**A search among crystals of space group R3m for a given longitudinal speed of sound**

The question is which of 15 crystals of space group R3m has a longitudinal speed of sound of 3.88 km/s, within 0.07 km/s. The longitudinal speed of sound is calculated with Stillinger-Weber in LAMMPS, one candidate at a time.

For all candidates, the mean atomic mass is known in advance:

| candidate | mean atomic mass (u) |
|---|---|
| Cd2TeSe | 107.8 |
| Zn5Cd2Te7 | 103.2 |
| Hg5SeS4 | 121.0 |
| Zn2Cd2HgS5 | 71.6 |
| Zn3CdTeSe3 | 84.1 |
| Cd3HgTe3S | 119.1 |
| Zn5Cd2S7 | 55.4 |
| Zn7Se5S2 | 65.5 |
| Zn3Cd2Te2S3 | 77.2 |
| Zn5Cd2Se7 | 78.9 |
| ZnCd3Se3S | 83.9 |
| Zn3Cd2TeS4 | 67.7 |
| Cd5TeSeS3 | 86.5 |
| Zn4CdTeS4 | 63.0 |
| ZnCd4Te3S2 | 96.2 |

Among crystals of space group R3m, a higher mean atomic mass has mostly come with a lower longitudinal speed of sound in earlier results, which guides the selection.

1. For Cd5TeSeS3, the first candidate, the longitudinal speed of sound comes out as 4.31 km/s.
2. Too high. Moving to a higher mean atomic mass, the next candidate is ZnCd4Te3S2 (96.2 u), which gives 3.85 km/s.

This crystal is therefore the one sought, found after two runs.